## Matching a prescribed entropy at 298 K within a set of crystals of space group P-6m2 that contain nitrogen

Using UPET with PET-OMAD-S, entropy at 298 K is calculated candidate by candidate to find which of 10 crystals of space group P-6m2 that contain nitrogen reaches 16.34 J/(K·mol of atoms) within 0.20 J/(K·mol of atoms). As a starting point, the table below gives the mean nearest-neighbour distance of each candidate from earlier calculations.

```
candidate  mean nearest-neighbour distance (Å)
TiWN2                                   2.1416
TiNbN2                                  2.1411
Ta2VN3                                  2.1508
TaVN2                                   2.1168
Ta2MoN3                                 2.1948
NbVN2                                   2.1123
ZrHfN2                                  2.2531
ZrTiN2                                  2.1725
VWN2                                    2.1078
Ta2NbN3                                 2.2096
```

The choice of candidates relies on a trend from earlier results for crystals of space group P-6m2 that contain nitrogen: a larger mean nearest-neighbour distance mostly goes with a higher entropy at 298 K. For TiNbN2, the first candidate, the calculated entropy at 298 K is 14.51 J/(K·mol of atoms). Since the value is too low, Ta2MoN3 is tried next, having a larger mean nearest-neighbour distance of 2.1948 Å. It yields 18.66 J/(K·mol of atoms). The linear estimate for mean nearest-neighbour distance is about 2.1648 Å. Of the remaining candidates, ZrTiN2 (2.1725 Å) is nearest and returns 16.29 J/(K·mol of atoms). Since this agrees with the target of 16.34 J/(K·mol of atoms), the search ends with this crystal.